**Searching films with (001) faces that contain carbon for a target surface energy**

Using PBE in VASP, we go through 8 films with (001) faces that contain carbon one by one, looking for a surface energy of 1.0 J/m² within 0.1 J/m². Earlier calculations give the mean nearest-neighbour distance of each candidate, listed below.

| candidate | crystal structure | film | mean nearest-neighbour distance (Å) |
|---|---|---|---|
| CaC2(001) | Cmcm | 9.5 Å | 1.737 |
| VC(001) | rock salt | 6.3 Å | 2.014 |
| NbC(001) | rock salt | 11.2 Å | 2.182 |
| Li2CO3(001) | C2/c | 11.5 Å | 1.497 |
| WMoC(001) | P2_1/c | 6.1 Å | 2.080 |
| MgC2(001) | I4/mmm | 8.4 Å | 1.573 |
| PbCO3(001) | Pnma | 8.6 Å | 1.545 |
| Ag2CO3(001) | P2_1/m | 10.0 Å | 1.581 |

In earlier results for films with (001) faces that contain carbon, the ones whose mean nearest-neighbour distance is larger mostly have a surface energy that is higher, so the mean nearest-neighbour distance is a useful guide here.

The search begins with PbCO3(001). Its surface energy is 0.2 J/m².

Below the target. CaC2(001) has a larger mean nearest-neighbour distance, 1.737 Å, and gives 0.9 J/m².

With that, the crystal we were after is found, after two runs.